Which of 9 films with (010) faces that contain germanium has a density of states near the Fermi level of 0.471 states/eV per atom, to within 0.020 states/eV per atom? The density of states near the Fermi level is calculated with PBE in GPAW, one candidate at a time.

Each candidate has a known mean nearest-neighbour distance from earlier calculations. They are as follows.

```
candidate,crystal structure,film,mean nearest-neighbour distance (Å)
PdPtSiGe(010),Pmc2_1,12.3 Å,2.437
TiTaGe2(010),Amm2,4.5 Å,2.616
W2SiGe3(010),Amm2,7.0 Å,2.570
CoNiSiGe(010),Pmn2_1,10.7 Å,2.325
Ti4GaSi2Ge(010),–,"10 Å, Ge at the surface",2.534
NiPtSiGe(010),P2_1/m,7.2 Å,2.333
CoNiGe2(010),Pmc2_1,11.9 Å,2.330
NbWSi2Ge2(010),Amm2,4.7 Å,2.587
WMoSi2Ge2(010),Amm2,4.6 Å,2.550
```

Earlier results for films with (010) faces that contain germanium show that those with a larger mean nearest-neighbour distance mostly have a higher density of states near the Fermi level. This guides the choice here, though the rule is drawn from films with (010) faces that contain germanium only. Starting with WMoSi2Ge2(010), the result is 0.698 states/eV per atom. Above the target, so the search moves to a smaller mean nearest-neighbour distance. PdPtSiGe(010), with 2.437 Å, gives 0.460 states/eV per atom. This is the crystal that was looked for, so the search ends here.